Here we search among 11 crystals of space group I4/mmm for a crystal with a transverse speed of sound of 3.992 km/s, give or take 0.100 km/s. Each candidate is calculated separately with r2SCAN in the unnamed code. Before we start, it helps to look at what earlier calculations tell us. The following table gives the mean nearest-neighbour distance for each candidate.

| candidate | mean nearest-neighbour distance (Å) |
|---|---|
| Ca2Sb | 3.20 |
| La2Sb | 3.33 |
| NbAl5Ir2 | 2.59 |
| ThPd2Ge2 | 2.65 |
| HfTa2C3 | 2.23 |
| NbAl3 | 2.71 |
| Zr2N2O | 2.04 |
| YSc2N3 | 2.22 |
| LiHf2 | 3.03 |
| Pd3Mo | 2.72 |
| LiNi8 | 2.43 |

For crystals of space group I4/mmm, earlier results suggest that a larger mean nearest-neighbour distance usually goes together with a lower transverse speed of sound. This gives us a useful hint about which candidate to try next. To get started, we calculate Pd3Mo and obtain 2.856 km/s. Since the result is too low, the next candidate should have a smaller mean nearest-neighbour distance. HfTa2C3, at 2.23 Å, gives 4.023 km/s. That is close enough to 3.992 km/s, which makes this crystal the one we wanted. We needed two runs to find it.